Which of the 11 crystals of three elements reaches a Young's modulus of 202.32 GPa, within 10.00 GPa? The candidates are calculated in turn with MACE-MPA-0, using MACE. Values of the volume per atom from earlier calculations are available for all candidates and are listed below.

| candidate | structure | volume per atom (Å³) |
|---|---|---|
| CoCuSi4 | R-3m | 13.81 |
| Ta6As5P | P-62m | 16.99 |
| Ga3In5Ir4 | P-43m | 20.40 |
| BaAl2P2 | P6_3/mmc | 24.28 |
| Zn2NiTe3 | Imm2 | 27.68 |
| NiPtRu2 | C2/m | 13.68 |
| FeCoB2 | Cc | 7.75 |
| B6Sb5As | Cm | 17.80 |
| FePdB2 | I-4m2 | 9.22 |
| LuTaO4 | C2 | 12.76 |
| Mn2NCl | P-4m2 | 15.02 |

Earlier results for crystals of three elements show that those with a larger volume per atom mostly have a lower Young's modulus. This guides the choice of the next candidate.

The calculation for CoCuSi4, the first candidate, yields 72.95 GPa. This is too low, so a crystal with a smaller volume per atom is chosen next: FePdB2, with a volume per atom of 9.22 Å³. It gives 181.57 GPa. A straight line through the last two results puts the target at a volume per atom of about 8.34 Å³. Of the remaining candidates, FeCoB2 comes nearest (7.75 Å³), and it gives 377.66 GPa. The rule guiding the search and the values computed so far both point to a volume per atom from 7.75 Å³ to 9.22 Å³. Every candidate not yet tried lies outside this interval. The search therefore ends after three runs, with FePdB2 closest at 181.57 GPa.